**A search among crystals that contain titanium for a given formation energy**

We searched among 10 crystals that contain titanium for one with a formation energy of −0.94 eV/atom, within 0.03 eV/atom, calculating the formation energy with PBE in SIESTA 5.4.2 for one candidate at a time. The candidates and their volume per atom, taken from earlier calculations, are summarised in the following table.

```
candidate    structure  volume per atom (Å³)
Ti3TaO8           Cmmm                 11.04
TiNbMo2        Heusler                 16.42
MgTi           WC type                 19.26
TiTaNbC3          P3m1                 10.95
Ti3Pd2PtGe3       Amm2                 16.05
Li2TiCu2S4       I-42m                 18.80
TiWSi2           P-6m2                 15.08
Ti2CoRuSi8        P2/m                 15.43
TiRu2W          P4/mmm                 14.85
Ti2NiPtSi2      Pmc2_1                 14.19
```

Earlier results for crystals that contain titanium link a larger volume per atom to a higher formation energy in most cases, and this tendency served as a guide in choosing among them.

The search started with Ti3TaO8, whose formation energy comes out as −3.11 eV/atom. This is below the target, so we turned to a crystal with a larger volume per atom, namely TiNbMo2 (16.42 Å³), which gives −0.10 eV/atom. A straight line through the last two results puts the target at a volume per atom of about 14.92 Å³. Of those left, TiRu2W comes nearest (14.85 Å³), and it gives −0.28 eV/atom. The value exceeds the target, and we therefore selected Ti2NiPtSi2, whose volume per atom of 14.19 Å³ is smaller. Its calculation gives −0.95 eV/atom. This crystal is therefore the one sought, and the search ended after four runs.